Selection of a crystal by band gap from crystals that contain sodium

A band gap of 1.50 eV, to within 0.20 eV, is the aim of a search among 10 crystals that contain sodium. Candidates are calculated one at a time with PBEsol in Elk. Structures relaxed previously with r2SCAN were used for these calculations.

The mean atomic mass of each candidate is already known and is listed below.

| candidate | structure | mean atomic mass (u) |
|---|---|---|
| NaF | rock salt | 21.0 |
| NaBeP | P6_3/mmc | 21.0 |
| NaCu4S4 | P-3m1 | 45.0 |
| NaBr | rock salt | 51.4 |
| NaAgSe | P4/nmm | 69.9 |
| NaNbO3 | cubic perovskite | 32.8 |
| NaAgSe | P4/mmm | 69.9 |
| NaMgAs | P4/nmm | 40.7 |
| NaYbS2 | R-3m | 65.0 |
| NaBeBi | P6_3/mmc | 80.3 |

Among crystals that contain sodium, a smaller band gap is mostly seen where the mean atomic mass is higher, according to earlier results. This guides the selection.

The first candidate is NaCu4S4, for which a band gap of 0.00 eV is obtained.

The result falls short of the target, and a candidate with a lower mean atomic mass is therefore chosen, namely NaNbO3 (32.8 u). It yields 1.62 eV.

This crystal matches the target of 1.50 eV, and the search is stopped.